Which of 13 crystals of three elements has a minimum direct gap of 0.38 eV, within 0.08 eV? We calculate the minimum direct gap one candidate at a time with PBEsol+D3 in PySCF. All structures had previously been relaxed with PBE+D3(BJ), a different method from the one used for the properties. For each candidate, the mean atomic mass is already available, as shown in the following table.

```
candidate        mean atomic mass (u)
In4Se3S (P3m1)                  91.03
Al2TeSe (P-6m2)                 65.13
BaSnF4 (P4/nmm)                 55.34
In4Se3S (Cm)                    91.03
ZnSnO2 (P4mm)                   54.02
Bi3Te2Se (P3m1)                160.19
In3Se2S (Cm)                    89.08
BiSbI6 (R3)                    136.52
In2SeS (P2_1/m)                 85.17
Al2SeS (R3m)                    41.25
AlB3N4 (P-6m2)                  14.43
Ga4Se3S (P3m1)                  68.48
CdSnO2 (P4mm)                   65.78
```

Among crystals of three elements, a higher mean atomic mass has mostly gone with a smaller minimum direct gap in earlier results, which helped direct the search.

Starting with ZnSnO2, the calculated minimum direct gap is 1.74 eV.

This is too high, so a crystal with a higher mean atomic mass comes next: In4Se3S (P3m1), whose mean atomic mass is 91.03 u. It gives 0.28 eV.

A linear estimate from the last two results places the target near a mean atomic mass of 88.50 u, so we take In3Se2S, the closest remaining candidate at 89.08 u, which yields 0.33 eV.

This crystal therefore meets the target of 0.38 eV, which completes the search after three runs.